### Finding the pressure at which CdAs2 (I4_122) reaches a target lattice parameter a

At which pressure does the lattice parameter a of CdAs2 (I4_122) come to 7.96 Å, within 0.01 Å? This was determined from PBEsol calculations in VASP. Only the settings 0, 1.5, 3 and 4.5 GPa are accessible in the present set of runs.

A first calculation at 4.5 GPa results in 7.66 Å.

At this stage the result was too low. It is known that pressure usually shortens the lattice parameters, so 3 GPa was chosen next, giving 7.75 Å.

The linear estimate from the last two runs is about −0.5 GPa. Choosing the nearest setting, 0 GPa, gives 7.96 Å.

No further settings were tried, as this value falls within the tolerance. The search thus required three runs.